To find the biaxial strain in the (0001) plane that brings the density of TiTaWC3 (P3m1) to 11.912 g/cm³ (within 0.009 g/cm³), I ran a series of PET-MAD-S 1.6 calculations with UPET. You can't pick an arbitrary value here. Runs are possible only at -1.5, -1, -0.5 and 0 %.

The first run, at 0 %, gives 11.784 g/cm³. At this point the result is too low. The physics helps here: stretching a crystal usually lowers its density. So -0.5 % is the sensible next step, and it returns 11.845 g/cm³. The linear estimate through the last two runs is about -1.05 %. Running the nearest setting, -1 %, gives 11.909 g/cm³. That meets the target within the tolerance, and the search ends here.